## Searching among crystals that contain cadmium for a crystal with a prescribed band gap

Which of 11 crystals that contain cadmium has a band gap of 2.6 eV, to within 0.1 eV? To answer this, the band gap is calculated candidate by candidate with mBJ, using VASP. The structures used here were not relaxed in the present calculations but had previously been relaxed with PBE.

The candidates are listed below together with their mean atomic mass, which is known beforehand.

```
candidate            mean atomic mass (u)
Cd5Te3Se2 (R3m)                    110.28
CdS (wurtzite)                      72.23
Zn2Cd2GeSnO8 (Pmm2)                 48.21
Cd2As2O7 (C2/m)                     44.24
CdHgTeSe (R3m)                     129.89
AlInCdO4 (R3m)                      45.46
Zn4CdO5 (Cm)                        45.39
CaZnCd2O4 (Cm)                      49.28
Zn2Ga2CdGeO8 (Cm)                   41.66
RbCd2BO3F2 (R32)                    45.23
CdHg4Te4S (Imm2)                   145.72
```

Since earlier results for crystals that contain cadmium show a smaller band gap mostly accompanying a higher mean atomic mass, this relation serves as a guide in the search.

For CdHg4Te4S, with which the search opens, the result is 0.2 eV.

This is too low, so the next candidate should have a lower mean atomic mass. We choose CdS, whose mean atomic mass is 72.23 u, and obtain 2.7 eV.

That agrees with the target of 2.6 eV closely enough, so this is the crystal in question, and the search stops.